The task is to find which of 8 crystals of space group P3m1 that contain chlorine has a band gap of 3.5 eV, within 0.1 eV. The band gap is calculated for one candidate at a time with r2SCAN in VASP.

We start from the formation energy of the candidates, taken from earlier calculations and collected in the table below.

| candidate | formation energy (eV/atom) |
|---|---|
| NaAgCl2 | -1.3520 |
| MgZnAsCl | -0.6711 |
| Hg2PCl | -0.1767 |
| Pb2SbCl | -0.4926 |
| Ag2ICl | -0.4834 |
| Sr2IBr2Cl | -2.2787 |
| Zn2PCl | -0.5697 |
| Cd2PCl | -0.4819 |

Among crystals of space group P3m1 that contain chlorine, a higher formation energy has mostly gone with a smaller band gap in earlier results, and the search uses this to choose the next candidate.

1. For the first candidate, NaAgCl2, the calculation gives 2.6 eV.
2. Too low, so we choose a lower formation energy. The next candidate is Sr2IBr2Cl (-2.2787 eV/atom), which gives 3.6 eV.

Since this matches 3.5 eV within the tolerance, the search ends with this crystal.